Calculations with rSCAN, run in GPAW, can tell us at which strain along [010] under uniaxial stress the minimum direct gap of AlGaAsP (Pmm2) comes to 1.650 eV, within a tolerance of 0.010 eV. The calculations can only be carried out at a fixed set of settings, namely -2.4, -1.6, -0.8 and 0 %.

We begin at −0.8 %, which gives 1.730 eV. That is too high, and a single run does not show which way to move, so a second run is made at −1.6 %. It gives 1.653 eV. The value now falls within the accepted range around the target, so the search is complete after two runs.